We want to find the pressure that brings the linear thermal expansion coefficient at 300 K of HfC (rock salt) to 4.32 ×10⁻⁶/K, give or take 0.06 ×10⁻⁶/K, using PBEsol in VASP 6.6.1. Runs can be done at 0, 4, 8 and 12 GPa, but not at any setting in between or beyond.

We start at 4 GPa and get 4.85 ×10⁻⁶/K.

The value is above the target, but one run alone cannot tell us which way to move. A second run at 0 GPa gives 5.27 ×10⁻⁶/K.

Drawing a straight line through the last two points puts the target near 9.0 GPa, so we run at 8 GPa, the closest setting available, and get 4.49 ×10⁻⁶/K.

Still short of the target in the same direction, we continue to 12 GPa, which gives 4.19 ×10⁻⁶/K.

No setting hits the target. The target of 4.32 ×10⁻⁶/K lies between the results for 8 GPa and 12 GPa, which are neighbouring settings, but neither is close enough. The nearest is 12 GPa with 4.19 ×10⁻⁶/K. A straight line between the two results reaches the target at about 10.3 GPa.